The aim is a bulk modulus of 165 GPa (within 6 GPa) among 11 crystals that contain lithium. SevenNet-0+D3(BJ) calculations in SevenNet treat one candidate at a time.

From earlier calculations, the formation energy of every candidate is already known and is given in the following table.

| candidate | formation energy (eV/atom) |
|---|---|
| LiTa2CuO6 (R-3) | -2.41 |
| Li3PSeS3 (Cm) | -0.96 |
| LiInO2 (P4_12_12) | -1.76 |
| KLiTa2O6 (Pmm2) | -2.73 |
| NaLiTa2O6 (Pmm2) | -2.70 |
| NaLi7F8 (Fm-3m) | -2.95 |
| LiAgAu2Br8 (P-1) | -0.64 |
| SrLi3AlTe4 (P-43m) | -0.75 |
| KNa4LiSb2 (R-3m) | -0.43 |
| KLiBi2O6 (R3) | -1.22 |
| Li2HgGeO4 (C222_1) | -1.62 |

Among crystals that contain lithium, a higher formation energy has mostly gone with a lower bulk modulus in earlier results. The choice of candidates follows this trend.

1. Starting with LiAgAu2Br8 yields 18 GPa.
2. A lower formation energy is needed, and KLiTa2O6 (-2.73 eV/atom) is calculated next, returning 164 GPa.

With this, the crystal sought is found after two runs.